Calculations with PBEsol, run in VASP, are used here to find the strain along [001] under uniaxial stress that brings the density of CuAu3Sn4 (P2/m) to 10.925 g/cm³ within 0.005 g/cm³. Runs are possible at -3, -2, -1 and 0 %, and at no other settings.

At 0 %, the starting point, the result is 10.900 g/cm³.

The result so far is too low, and physics points the way: stretching a crystal usually lowers its density. Moving accordingly to -2 % gives 10.960 g/cm³.

The last two points, joined by a straight line, suggest about -0.8 %. Taking the nearest setting, -1 %, the result is 10.926 g/cm³.

That meets the target: at -1 %, the value is 10.926 g/cm³, after three runs in all.